## Finding a crystal with a chosen elastic constant C12 among crystals of space group R-3m

We have 12 crystals of space group R-3m and want one whose elastic constant C12 is 20.1 GPa, give or take 4.0 GPa. We calculate the elastic constant C12 for one candidate after another with PET-MAD-S 1.6 in UPET 0.3.1. Here is the mean nearest-neighbour distance for each candidate, taken from earlier calculations.

| candidate | mean nearest-neighbour distance (Å) |
|---|---|
| CsRbCl2 | 3.3648 |
| K2NaAu3Sb2 | 3.0159 |
| Na4AsF | 2.5156 |
| Al2CS | 2.1999 |
| SrZrAs2 | 2.8556 |
| CsLuF4 | 2.3159 |
| MoSn3S8 | 2.4955 |
| Zr2SeC | 2.4539 |
| YIn4N5 | 2.3423 |
| AlWN2 | 2.0390 |
| GeSn5N8 | 2.0816 |
| Na3Li2F5 | 2.1613 |

For crystals of space group R-3m, earlier results tell us something useful: when the mean nearest-neighbour distance is larger, the elastic constant C12 is mostly lower. So we let the mean nearest-neighbour distance steer the search.

1. Our first calculation, for CsRbCl2, gives an elastic constant C12 of 8.1 GPa.
2. That lands too low. We choose K2NaAu3Sb2, which has a smaller mean nearest-neighbour distance of 3.0159 Å, and get 13.8 GPa.
3. A straight line through the last two results aims at a mean nearest-neighbour distance near 2.6303 Å. So we run Na4AsF, whose mean nearest-neighbour distance of 2.5156 Å is the closest left, and get 19.1 GPa.

This crystal meets 20.1 GPa, and we need to look no further.